For MgScS2I (I-4m2), the biaxial strain in the (001) plane is to be found at which the band gap equals 2.023 eV to within 0.006 eV. The question is answered by calculations with BLYP, using VASP. No settings other than -1.5, -0.75, 0, +0.75 and +1.5 % were considered in the calculations.

First, a run at +0.75 % is performed, giving 1.938 eV.

As the value is too low and a single run gives no direction, a further run at 0 % is required. It gives 1.970 eV.

A linear estimate through the last two results gives about −1.24 %. The closest available setting, −1.5 %, is used next and yields 2.025 eV.

This value lies within the tolerance, so the search was concluded after three runs.